## Finding the biaxial strain in the (0001) plane that gives MgCdTe2 (P3m1) a chosen band gap

The aim is to find the biaxial strain in the (0001) plane that brings the band gap of MgCdTe2 (P3m1) to 2.083 eV, to within 0.006 eV. Calculations use HSE06@PBE in GPAW. The structures had been relaxed beforehand with PBEsol. We can run at -1.5, -0.75, 0, +0.75 and +1.5 % only.

First, at 0 %: 2.111 eV. The value is above the target. With only one point, the direction is unclear, so we try -1.5 % and get 2.140 eV. Drawing a straight line through the last two points puts the target near +1.45 %. We run the closest available setting, +1.5 %, and get 2.011 eV. The results at 0 % and +1.5 % enclose the target, so +0.75 % comes next and yields 2.081 eV. That is close enough to the target of 2.083 eV, and the search stops here.